To find which of 14 crystals that contain molybdenum has a formation energy of -0.372 eV/atom within 0.030 eV/atom, I calculated the formation energy for one candidate at a time with LDA in SIESTA 5.4.2.

Earlier calculations give the following mean nearest-neighbour distances for the candidates:

| candidate | structure | mean nearest-neighbour distance (Å) |
|---|---|---|
| TaMoTe4 | P-6m2 | 2.7460 |
| MoSnSe4 | P2/m | 2.5622 |
| Ti4MoC2N3 | R3m | 2.1013 |
| WMo | Cmmm | 2.7038 |
| TiCoMo | Ima2 | 2.4501 |
| Hf2MoSi6 | I4/mmm | 2.6220 |
| WMo3Se8 | Imm2 | 2.5287 |
| Mo4TeSe6S | Pm | 2.5077 |
| AgMo | P4/nmm | 2.6535 |
| Mo2Te3Se | P-6m2 | 2.6530 |
| ReMo3Te3S5 | Pm | 2.4724 |
| Mo2Se3S | P-6m2 | 2.4938 |
| Mo2Se3S | P3m1 | 2.4789 |
| NbWMo2Se8 | Pmm2 | 2.5392 |

What helps in picking candidates is that, for crystals that contain molybdenum, earlier results mostly pair a larger mean nearest-neighbour distance with a higher formation energy. I started with Ti4MoC2N3, which gives -1.632 eV/atom. We are below the target, so I chose Mo4TeSe6S, which has a larger mean nearest-neighbour distance (2.5077 Å). The calculation gives -0.718 eV/atom. Drawing a straight line through the last two points, the target sits near a mean nearest-neighbour distance of 2.6615 Å. The closest remaining crystal is AgMo, at 2.6535 Å, which gives 0.413 eV/atom. Fitting a straight line to the last two results gives a mean nearest-neighbour distance of about 2.5523 Å. The remaining candidate closest to that is MoSnSe4 (2.5622 Å), and it comes out at -0.351 eV/atom. So this crystal is the one, found after four runs.